YNi2Si2 (I4/mmm): setting the mean nearest-neighbour distance by varying the pressure

For YNi2Si2 (I4/mmm), the pressure is sought at which the mean nearest-neighbour distance comes to 2.4320 Å (within 0.0020 Å). Calculations with MACE-MPA-0 in MACE 0.3.16 were used for this. Calculations can be carried out at 0, 2, 4, 6 and 8 GPa only.

The initial run was done at 0 GPa and yields 2.4663 Å. The value so far is too high. Since pressure usually brings the atoms closer together, the next run uses 4 GPa, which gives 2.4424 Å. A linear estimate from the last two runs puts the target at about 5.7 GPa. The closest setting available, 6 GPa, was used and gives 2.4315 Å. This falls within the tolerance, so the search is complete after three runs.